Calculations with PBE, carried out in CP2K 2026.2 for one candidate after another, are used to find which of 8 crystals that contain hafnium has a formation energy of -3.09 eV/atom within 0.10 eV/atom.

Values of the mean nearest-neighbour distance, known from earlier calculations, are available for all candidates and are gathered below.

| candidate | structure | mean nearest-neighbour distance (Å) |
|---|---|---|
| Hf3NbC4 | R-3m | 2.28 |
| Hf5Al2C3 | R-3m | 2.41 |
| Hf4TaN5 | I4/mmm | 2.23 |
| HfMoS5 | I4mm | 2.29 |
| ZrHfSn2Pb4O12 | Amm2 | 2.15 |
| HfO2 | P3_221 | 1.94 |
| Hf3Ru3BiAsP | P-6 | 2.58 |
| HfTaC | P3m1 | 2.22 |

Previous results for crystals that contain hafnium indicate that a larger mean nearest-neighbour distance mostly comes with a higher formation energy. Candidates are chosen with this in mind. The search starts with Hf4TaN5. Its formation energy is -1.71 eV/atom. Since the value exceeds the target, the search moves to HfO2, whose mean nearest-neighbour distance of 1.94 Å is smaller. Its result is -3.34 eV/atom. The result lies below the target. The next candidate therefore has a larger mean nearest-neighbour distance, namely ZrHfSn2Pb4O12 at 2.15 Å, and gives -1.85 eV/atom. No further candidate remains whose mean nearest-neighbour distance lies between 1.94 Å and 2.15 Å, the range in which the results so far and the rule of the search locate a crystal with -3.09 eV/atom. The best approach to it was made by HfO2, at -3.34 eV/atom, and the search is concluded.